Exercise: at which thickness of a film with (010) faces does the mean nearest-neighbour distance of NiPt5Si3 (Amm2) reach 2.4028 Å, within 0.0006 Å? Calculations with PET-OMat-S in UPET answer this. The available settings are limited to 5.6, 11.3, 16.9 and 22.5 Å.

At 11.3 Å, the first run gives 2.3923 Å. The value is below the target, but one point gives no direction. A second run at 22.5 Å gives 2.4031 Å. This lies within the tolerance, so the search ends after two runs.